Among 9 crystals that contain iridium, we are looking for one with a density of 16.8 g/cm³, within 0.4 g/cm³. We compute the density for one crystal after another, using PBE in Quantum ESPRESSO.

The mean atomic mass is known for each crystal on the list:

| candidate | structure | mean atomic mass (u) |
|---|---|---|
| TaIr3 | Cu3Au type | 189.4 |
| Al4NiCu2Ir | Cmmm | 60.7 |
| CoIr2Ru | C2/m | 136.1 |
| Ta3IrO8 | P2/m | 71.9 |
| IrRuSi4 | R-3m | 67.6 |
| Mn6CoIrN2 | Fm-3m | 60.9 |
| YIr2ReSi2 | Cmmm | 119.3 |
| Ba2MgIrO6 | Fm-3m | 58.7 |
| Mn9Ag2IrN3 | P-3m1 | 63.0 |

We can use a trend from earlier results: among crystals that contain iridium, the mean atomic mass and the density mostly rise together. So when the density should be higher, we pick a candidate whose mean atomic mass is higher. The first candidate is TaIr3, which gives 20.9 g/cm³. The result exceeds the target, so a lower mean atomic mass is needed. CoIr2Ru has 136.1 u and gives 16.7 g/cm³. That settles it: this is the crystal we were looking for, found after two runs.